To see where the density of Y4Zr3HfO14 (R-3m) comes to 5.93 g/cm³ within 0.02 g/cm³, I varied the biaxial strain in the (0001) plane and calculated each case with PBEsol in Quantum ESPRESSO. Any run I do has to be at one of -3, -1.5, 0, +1.5 and +3 %, as no other settings are possible.

I started at 0 % and got 6.05 g/cm³. The last result was too high, and since stretching a crystal usually lowers its density, +1.5 % was the sensible next setting. That run gave 5.94 g/cm³. That does it: +1.5 %, with a value of 5.94 g/cm³, found in two runs.